## Choosing among crystals that contain hafnium by their densities

Among 11 crystals that contain hafnium, we look for one with a density within 0.2 g/cm³ of 8.9 g/cm³. Calculations with vdW-DF-cx in VASP are run for one candidate at a time. Below, each candidate is listed with its mean atomic mass, which is known beforehand.

| candidate | structure | mean atomic mass (u) |
|---|---|---|
| HfSeS | P3m1 | 96.5 |
| HfTiSe4 | Cmmm | 90.4 |
| HfN | WC type | 96.2 |
| HfSi5Ge6 | Cm | 62.9 |
| Hf5SiN8 | R-3m | 73.8 |
| HfN | zinc blende | 96.2 |
| ZrHfO4 | P-4m2 | 55.6 |
| HfSnO4 | P-4m2 | 60.2 |
| HfTiSi2C4 | P3m1 | 41.3 |
| HfC | zinc blende | 95.3 |
| Zr2Hf2CN3 | R-3m | 74.2 |

The choice is guided by earlier results for crystals that contain hafnium, in which a higher mean atomic mass mostly comes with a higher density. We begin with HfN (WC type). Its density comes out as 13.6 g/cm³. This is too high, so the next candidate should have a lower mean atomic mass: HfSnO4, with 60.2 u. It gives 8.9 g/cm³. Its value matches the target of 8.9 g/cm³ within the tolerance, and the search stops after two runs.